Among 13 crystals that contain nitrogen, I looked for one with an estimated Vickers hardness of 6.81 GPa (within 0.50 GPa), calculating candidates one by one with PET-OMat-S in UPET.

Listed here is the formation energy of each candidate, as obtained in earlier calculations.

```
candidate  structure  formation energy (eV/atom)
Ge3Sn3N8          C2                        0.14
GaInAsN           Cm                       -0.04
Al5Ga2N7         R3m                       -1.18
In6AsN5         P31m                        0.06
AlN         wurtzite                       -1.47
Al4InP4N         R3m                       -0.47
B4PN3          P-43m                       -0.59
GaAlN2           R3m                       -0.97
Ga2InN3         Imm2                       -0.30
SiGeSnN4      P2_1/m                       -0.28
AlGaIn4N6         Cm                       -0.26
SiGeSn4N8         Pm                        0.02
GaAlN2         P-4m2                       -0.98
```

For crystals that contain nitrogen, previous results indicate that the formation energy and the estimated Vickers hardness tend to move in opposite directions: where the formation energy is higher, the estimated Vickers hardness is mostly lower. This informs the order of candidates. The calculation for Ga2InN3, the first candidate, gives 12.82 GPa. The value is too high. Moving to a higher formation energy, the next candidate was In6AsN5, with 0.06 eV/atom, and it gave 6.81 GPa. This is the crystal in question, and the search ends after two runs.